Search among films that contain palladium for a given work function

Among 12 films that contain palladium, a crystal with a work function of 5.5 eV ± 0.1 eV is sought. Candidates are calculated one by one with PBEsol in SIESTA 5.4.2. Values of the mean nearest-neighbour distance from earlier calculations are given for each candidate in the table below.

```
candidate       crystal structure                     film  mean nearest-neighbour distance (Å)
PdBi2(110)                   C2/m                    8.2 Å                                 2.79
La2Au3Pd(110)                   –   8 Å, Pd at the surface                                 2.76
NiPdGe2(100)               Pmn2_1                    3.6 Å                                 2.47
In5Pd2(001)                     –  13 Å, Pd at the surface                                 2.73
Ni2Pd3(111)                     –  11 Å, Ni at the surface                                 2.57
PdPtSi(100)                 I-4m2                    8.0 Å                                 2.42
NiPdBi2(11-20)              P-3m1                    8.5 Å                                 2.65
PdSe2(111)                   Pa-3                   10.9 Å                                 2.53
MgPd(110)               CsCl type                    6.8 Å                                 2.68
LiCuPd2(110)              Heusler                    6.4 Å                                 2.50
Co2Pd3(111)                     –  11 Å, Co at the surface                                 2.56
Pd3Pt2(001)                  Immm                   13.9 Å                                 2.70
```

The selection uses a trend seen in earlier results for films that contain palladium: a larger mean nearest-neighbour distance mostly comes with a smaller work function.

1. The search begins with PdBi2(110), for which the calculated work function is 4.1 eV.
2. This is too low, so a crystal with a smaller mean nearest-neighbour distance is next: PdSe2(111), with a mean nearest-neighbour distance of 2.53 Å. It gives 5.5 eV.

This crystal satisfies the tolerance for the target value 5.5 eV, which ends the search after two runs.